Goal: among 13 crystals that contain phosphorus, find one with a maximum zone-centre phonon frequency without LO shift of 328 cm⁻¹ within 20 cm⁻¹. The maximum zone-centre phonon frequency without LO shift is computed with PET-OMAD-S in UPET for one candidate after another. The mean atomic mass of each candidate is known in advance, as listed here.

```
candidate	mean atomic mass (u)
Sr6GaP5 (P6_3/mcm)	62.53
Al2SbP (P-4m2)	51.67
B3SbAsP (Imm2)	43.35
B5P3N2 (R3m)	17.50
AlGa5PN5 (P3m1)	39.72
Ti3Mo3P4C2 (P-3m1)	48.28
Al5InPN5 (P3m1)	29.23
KRh2P2 (I4/mmm)	61.37
Mg2BeAsP (P3m1)	32.70
Ga2PN (P-4m2)	46.11
AuB3P3 (Pm)	46.05
Ga2In4Sb3P3 (P3m1)	88.08
In6BAs2P5 (I4mm)	71.75
```

Earlier results for crystals that contain phosphorus show that those with a higher mean atomic mass mostly have a lower maximum zone-centre phonon frequency without LO shift. This relation guides the choice among the candidates. The first calculation, for Ga2PN, gives a maximum zone-centre phonon frequency without LO shift of 511 cm⁻¹. The value lies above the target, which points to a higher mean atomic mass. The next candidate is KRh2P2, with 61.37 u, and it yields 374 cm⁻¹. A straight line through the last two results puts the target at a mean atomic mass of about 66.49 u. Of the remaining candidates, Sr6GaP5 comes nearest (62.53 u), and it gives 373 cm⁻¹. Above the target, so next comes In6BAs2P5, whose mean atomic mass is higher at 71.75 u. It gives 846 cm⁻¹. The rule of thumb fails for In6BAs2P5, whose result is further from the target. I note that mean atomic mass is not decisive and go on. Since the result is above the target, I picked a crystal with a higher mean atomic mass: Ga2In4Sb3P3, at 88.08 u. It gives 335 cm⁻¹. This crystal meets the criterion, so I stopped after five runs.